Which of 11 films that contain platinum has a maximum atomic spin moment of 2.83 μB, within 0.09 μB, was determined by calculating the maximum atomic spin moment of the candidates one by one with LDA in VASP. The atomic positions and cell parameters had been optimized with PBEsol before these calculations were performed.

For each candidate, the density of states near the Fermi level obtained in earlier calculations is summarized in the table below.

\begin{tabular}{lrrr}
\hline
candidate & crystal structure & film & DOS within 0.2 eV of the Fermi level (states/eV per atom) \\
\hline
Ni2Pt(001) & – & 12 Å, Ni at the surface & 1.78 \\
CoPt3(111) & – & 11 Å, Co at the surface & 1.53 \\
CrPtTe2(11-20) & P-3m1 & 8.3 Å & 0.70 \\
CoPt(11-20) & WC type & 9.4 Å & 1.39 \\
Ni4Pd2Pt3(001) & – & 12 Å, Pd at the surface & 1.72 \\
Fe2PdPt(110) & Pmmm & 4.3 Å & 1.03 \\
Mn5Pd3Pt2Ge5(10-10) & – & 10 Å, Pt at the surface & 0.56 \\
AlCoPt(100) & I4mm & 5.5 Å & 1.06 \\
Fe3Pt(111) & Cu3Au type & 8.5 Å & 1.35 \\
VPt3(100) & I4/mmm & 3.8 Å & 1.46 \\
FePt(110) & P4/mmm & 9.5 Å & 0.95 \\
\hline
\end{tabular}

Among films that contain platinum, a higher density of states near the Fermi level has been found in earlier results to go mostly with a smaller maximum atomic spin moment, and the selection was guided accordingly. The calculation for VPt3(100), chosen as the first candidate, yielded 0.00 μB. This result is too low, so a crystal with a lower density of states near the Fermi level was chosen next: CrPtTe2(11-20), whose density of states near the Fermi level is 0.70 states/eV per atom. It gave 2.90 μB. With this value, the crystal sought was found, and no further candidates were examined.